Calculations with r2SCAN, run in VASP 6.6.1, can tell us at which strain along [001] under uniaxial stress the volume per atom of SrCuO2 (P4/mmm) comes to 13.32 Å³, within a tolerance of 0.02 Å³. Only the following settings can be computed: -1.5, -0.75, 0, +0.75 and +1.5 %.

At 0 %, the starting point, the result is 13.24 Å³. The value so far is too low. Since stretching a crystal usually gives it more volume, the next setting to try is +1.5 %, on the side this points to. It gives 13.39 Å³. A straight line through the last two runs reaches the target at about +0.80 %. The nearest available setting is +0.75 %, which gives 13.31 Å³. The target of 13.32 Å³ has now been reached closely enough, and the search finishes after three runs.